We now ask at which biaxial strain in the (0001) plane the volume per atom of PtSe2 (CdI2 type) reaches 19.922 Å³, to within 0.009 Å³, and we answer this with calculations using PBE+D3(BJ) in VASP. In answering this, we are restricted to the settings at which a run can be made, namely 0, +0.5, +1 and +1.5 %.

At +0.5 %, the first calculation gives a value of 19.855 Å³.

To correct a value that is too low, we use the fact that stretching a crystal usually gives it more volume. It points to +1 % as the next setting, for which we find 19.917 Å³.

That falls within the tolerance, so no further runs are needed, and the search is complete after two runs.